Which of the films that contain calcium meets a target ionisation energy

Among 11 films that contain calcium, one with an ionisation energy of 3.85 eV, within 0.20 eV, is sought. Each candidate gets a separate r2SCAN calculation in VASP. All calculations use structures previously relaxed with PBE. From earlier calculations, the candidates have the following band gaps:

| candidate | crystal structure | film | band gap (eV) |
|---|---|---|---|
| CaMnO3(100) | Pnma | 10.7 Å | 0.60 |
| Ca2BrF3(111) | – | 13 Å, Br at the surface | 4.72 |
| CaV2O6(110) | C2/m | 13.8 Å | 2.77 |
| Ba2CaMoO6(110) | Fm-3m | 9.0 Å | 2.21 |
| Ca2Zn2SeS3(11-20) | P3m1 | 10.4 Å | 2.74 |
| CaGa2As2(11-20) | R-3m | 8.1 Å | 0.49 |
| SrCaGe(100) | Pnma | 8.2 Å | 0.22 |
| CaF2(111) | – | 13 Å, F at the surface | 7.48 |
| CaHfTeO2(100) | I4mm | 3.8 Å | 2.02 |
| SrCa2F6(110) | – | 10 Å, F at the surface | 7.27 |
| CaMgS2(10-10) | R-3m | 6.7 Å | 2.29 |

In earlier results for films that contain calcium, those with a larger band gap mostly have a higher ionisation energy. The choice of candidate follows this trend. The search starts with Ca2Zn2SeS3(11-20), which gives 5.27 eV. This is too high, so the next candidate has a smaller band gap: CaMnO3(100), at 0.60 eV. It gives 6.09 eV. The result for CaMnO3(100) moved away from the target, against the rule of thumb, so the band gap is not all that counts. The search goes on. Since the result lies above the target, SrCaGe(100) comes next, with a smaller band gap of 0.22 eV. Its value is 2.22 eV. Too low, so the search moves to a larger band gap and takes CaGa2As2(11-20) (0.49 eV), which yields 3.86 eV. This is the crystal the search was looking for.